### Young's modulus screening of crystals that contain aluminium

The task is to find which of 10 crystals that contain aluminium has a Young's modulus of 71.1 GPa, within 6.0 GPa. We calculate the Young's modulus one candidate at a time with PET-OMAD-S+D3(BJ) in UPET.

Earlier calculations supply the mean nearest-neighbour distance for every candidate. The table collects these values.

| candidate | mean nearest-neighbour distance (Å) |
|---|---|
| Al2SbAs (Ima2) | 2.49 |
| AlIn3Sb3As (R3m) | 2.60 |
| Al3In5P4N4 (P3m1) | 2.18 |
| Al2SbAs (P-4m2) | 2.50 |
| AlIn3As4 (Pmm2) | 2.52 |
| Al2SeS (R3m) | 2.37 |
| Mg5ZnAl4N8 (P1) | 1.95 |
| AlGaInP3 (P3m1) | 2.37 |
| Sc2Al3GaN6 (Cm) | 2.04 |
| Al4Te2SeS (Cm) | 2.44 |

The choice draws on earlier results for crystals that contain aluminium: where the mean nearest-neighbour distance is larger, the Young's modulus is mostly lower.

First, AlIn3Sb3As yields 57.3 GPa. The value undershoots, so we select Al2SbAs (P-4m2), whose mean nearest-neighbour distance of 2.50 Å is smaller. This gives 83.2 GPa. A straight line through the last two results puts the target at a mean nearest-neighbour distance of about 2.55 Å. The closest remaining candidate is AlIn3As4, at 2.52 Å, and it gives 69.8 GPa. The result lies within the tolerance, so this is the crystal we look for, found after three runs.